To find which of 13 sodium-doped crystals has a change in volume per atom of 1.63 % within 0.10 %, I calculated the change in volume per atom for one candidate at a time with HSE06 in the unnamed code. Earlier calculations give the following distances to the site's neighbours for the candidates:

| candidate | crystal structure | defect | mean distance to neighbours (Å) |
|---|---|---|---|
| Li7TaO6 | R3 | Na-doped, cell of 28 atoms | 2.189 |
| Sc2C | CdI2 type | Na-doped, cell of 27 atoms | 2.578 |
| HfC | rock salt | Na-doped, cell of 32 atoms | 2.436 |
| Ta2O5 | C2/c | Na-doped, cell of 28 atoms | 2.251 |
| CaRuO3 | P6_322 | Na-doped, cell of 30 atoms | 2.437 |
| MgSiN2 | Pna2_1 | Na-doped, cell of 32 atoms | 2.300 |
| Mg2InSbN4 | Pmn2_1 | Na-doped, cell of 64 atoms | 2.303 |
| Au | fcc | Na-doped, cell of 27 atoms | 2.912 |
| KNbO3 | Amm2 | Na-doped, cell of 30 atoms | 2.836 |
| ZrCo2Si2 | I4/mmm | Na-doped, cell of 25 atoms | 2.964 |
| SrO2 | Cmcm | Na-doped, cell of 48 atoms | 2.601 |
| RuO2 | P4_2/mnm | Na-doped, cell of 24 atoms | 2.190 |
| ZrHfSn | P-62m | Na-doped, cell of 27 atoms | 2.813 |

What helps in picking candidates is that, for sodium-doped crystals, earlier results mostly pair a larger distance to the site's neighbours with a smaller change in volume per atom.

The calculation for Na-doped CaRuO3, the first candidate, gives 0.64 %.

The result is below the target, so I moved to a crystal with a smaller distance to the site's neighbours, namely Na-doped Ta2O5 (2.251 Å). That gives 4.63 %.

A straight line through the last two results puts the target at a distance to the site's neighbours of about 2.391 Å. Of the remaining candidates, Na-doped HfC comes nearest (2.436 Å), and it gives 0.72 %.

A linear estimate from the last two results suggests a distance to the site's neighbours of about 2.393 Å. Among those left, Na-doped Mg2InSbN4 is closest with 2.303 Å. Its result is 0.99 %.

That is too low, so the next candidate should have a smaller distance to the site's neighbours: Na-doped MgSiN2, with 2.300 Å. It gives 1.69 %.

So this crystal is the one, found after five runs.